Screening of crystals that contain bismuth by maximum zone-centre phonon frequency without LO shift

A search was made among 14 crystals that contain bismuth for a maximum zone-centre phonon frequency without LO shift of 170.64 cm⁻¹, within 20.00 cm⁻¹, with each candidate calculated in turn using PBE in the unnamed plane-wave code. For each candidate, the bulk modulus obtained in earlier calculations is listed in the table that follows.

```
candidate   structure  bulk modulus (GPa)
LiTi2BiO6      P4/mmm              177.74
BaMnBiSb       I4/mmm               36.14
GaInBiP           R3m               44.98
Na3BiO4         I-42m               39.80
YCd4BiO4       P4/mmm               68.68
TaNb2Bi3           Cm              110.76
YScAlBiO6          R3              145.70
Y4Bi3Sb         Pm-3m               55.71
La4BiSb          I4mm               48.87
KSn2BiO6        Fm-3m              145.61
K2TaBiO6       P4/mmm              113.34
LaPdBiSb       P4/nmm               59.28
AlInBiAs          R3m               42.68
GaIn2BiSb2         Cm               36.33
```

The choice of candidates was guided by earlier results for crystals that contain bismuth, in which the maximum zone-centre phonon frequency without LO shift was mostly higher where the bulk modulus was higher.

The first calculation, for K2TaBiO6, yielded 654.37 cm⁻¹. Being too high, the result led to the choice of BaMnBiSb, a crystal with a lower bulk modulus of 36.14 GPa, which yielded 189.40 cm⁻¹. The value agreed with the target of 170.64 cm⁻¹, so this crystal was taken as the one sought.